At which strain along [010] under uniaxial stress does the volume per atom of NbAlO4 (C2/m) reach 11.801 Å³, within 0.006 Å³? We answer this with r2SCAN calculations in the unnamed plane-wave code. The available settings are -0.75, 0, +0.75 and +1.5 %, and no others can be used for a run.

Our first calculation is at 0 %. It gives 11.756 Å³. The value so far is too low. Since stretching a crystal usually gives it more volume, the next run uses +1.5 %, which gives 11.841 Å³. From the last two runs, a straight line suggests +0.79 %. We take the nearest available setting, +0.75 %, and obtain 11.798 Å³. That is within the tolerance, and the search ends here.